A crystal with a band gap of 0.48 eV, within 0.09 eV, was searched for among 9 crystals of 5 elements. To this end, the band gap was computed with GPAW 26.7.0, using PBE, for one candidate at a time. Prior to these calculations, all structures were relaxed at the PBEsol level.

Values of the mean atomic mass, available for all candidates beforehand, are collected below.

```
candidate             mean atomic mass (u)
Y3BiSeSO4 (Amm2)                      65.1
AlGa4InAs3P3 (P1)                     61.5
SrZrTiPbO6 (P4mm)                     53.0
Al6Co2NiCuRh2 (Pmm2)                  50.7
HfZnCdSnO6 (R3)                       57.1
Na2Ga2SiGe3O12 (P1)                   31.2
Zn6Cd2TeSeS6 (Pm)                     63.5
Al2In2Bi2AsP (Cmm2)                  100.9
VNi2Pt3SiGe2 (Pm)                    103.0
```

The choice of the next candidate was based on earlier results for crystals of 5 elements, according to which a higher mean atomic mass is mostly accompanied by a smaller band gap. A value of 2.24 eV was obtained for the first candidate, HfZnCdSnO6. The value being above the target, the next candidate was Al2In2Bi2AsP, which has a higher mean atomic mass (100.9 u). It gave 0.00 eV. The value being below the target, the next candidate was Y3BiSeSO4, which has a lower mean atomic mass (65.1 u). It gave 2.06 eV. The search did not yield the wanted crystal. According to the rule followed and the results collected, its mean atomic mass should lie between 65.1 u and 100.9 u. No candidate that remains untried has a mean atomic mass in this interval. The closest result was obtained for Al2In2Bi2AsP, for which 0.00 eV was computed.